Worked example: the biaxial strain in the (100) plane at which Ca2GeO4 (I4/mmm) reaches a given band gap

We wish to know the biaxial strain in the (100) plane at which the band gap of Ca2GeO4 (I4/mmm) comes to 3.183 eV, give or take 0.020 eV. Calculations with PBEsol+D3, carried out in SIESTA 5.4.2, will settle the question. It should be borne in mind that the atomic positions and cell shapes come from a prior relaxation with HSE06. Only the settings -0.75, 0, +0.75 and +1.5 % can be computed. Intermediate values are not available.

At 0 % the calculation gives 3.123 eV. Too low so far. To learn which way the value moves, we add a run at -0.75 %, which yields 3.224 eV. Between -0.75 % and 0 % there are no further settings, and although their results straddle 3.183 eV, neither is close enough. We report -0.75 % as the closest, at 3.224 eV. Drawing a straight line between the two results, the target would be met at about -0.45 %.